Picking a crystal by minimum direct gap among crystals of two elements

We search 9 crystals of two elements for a minimum direct gap of 2.2 eV, within 0.2 eV, using G0W0@PBE calculations in ABINIT 10.8.3, one candidate after another. The crystal structures were relaxed beforehand with LDA, a different method from the one used for these values.

Below, the known mean atomic mass of each candidate is listed:

```
candidate            mean atomic mass (u)
Ag2Se (Pn-3m)                       98.24
RbF (rock salt)                     52.23
MgH2 (rutile)                        8.77
SiO2 (Fd-3m)                        20.03
Cu2Se (Pn-3m)                       68.69
TiO2 (Fd-3m)                        26.62
SrO (rock salt)                     51.81
MgO (zinc blende)                   20.15
K2Se (antifluorite)                 52.39
```

The choice is guided by earlier results for crystals of two elements, where a smaller minimum direct gap is mostly found together with a higher mean atomic mass. We start with K2Se. Its minimum direct gap comes out as 4.1 eV. The result is too high, so the search moves to a higher mean atomic mass. For Cu2Se, with 68.69 u, the value is 2.1 eV. That is within the tolerance, so this crystal is the answer, found after two runs.